Identifying a crystal of specified entropy at 298 K among crystals that contain chlorine

The task is to identify which of 13 crystals that contain chlorine has an entropy at 298 K of 48 J/(K·mol of atoms), within 1 J/(K·mol of atoms). The entropy at 298 K is calculated with PET-OMAD-S in UPET, one candidate at a time. For each candidate, the volume per atom is available from earlier calculations. The values are as follows.

```json
[
  {"candidate": "InCl (Cmcm)", "volume per atom (Å³)": 27.70},
  {"candidate": "Ag2BrCl (P4/mmm)", "volume per atom (Å³)": 21.56},
  {"candidate": "Sr4H4BrCl3 (I4mm)", "volume per atom (Å³)": 19.31},
  {"candidate": "CsCl (CsCl type)", "volume per atom (Å³)": 33.54},
  {"candidate": "SrHCl (P4/nmm)", "volume per atom (Å³)": 18.77},
  {"candidate": "K4ICl3 (Pm-3m)", "volume per atom (Å³)": 34.25},
  {"candidate": "Ca2PCl (R-3m)", "volume per atom (Å³)": 24.50},
  {"candidate": "BeCl2 (P3_121)", "volume per atom (Å³)": 20.55},
  {"candidate": "BaSr3Cl8 (Pm-3m)", "volume per atom (Å³)": 28.52},
  {"candidate": "Ba2PCl (R-3m)", "volume per atom (Å³)": 34.19},
  {"candidate": "BaCl2 (fluorite)", "volume per atom (Å³)": 31.71},
  {"candidate": "Cu4I3Cl (P-43m)", "volume per atom (Å³)": 24.32},
  {"candidate": "PbCl2 (Pnma)", "volume per atom (Å³)": 25.64}
]
```

Earlier results for crystals that contain chlorine show that those with a larger volume per atom mostly have a higher entropy at 298 K. This guides the choice of candidates.

1. The search begins with SrHCl, which gives 26 J/(K·mol of atoms).
2. As the result falls short of the target, the next candidate should have a larger volume per atom. BaCl2, at 31.71 Å³, is chosen and yields 43 J/(K·mol of atoms).
3. This is too low, so a crystal with a larger volume per atom is taken next. The choice is K4ICl3, with a volume per atom of 34.25 Å³, and it gives 48 J/(K·mol of atoms).

The search among the crystals is therefore complete, with this crystal meeting the target of 48 J/(K·mol of atoms).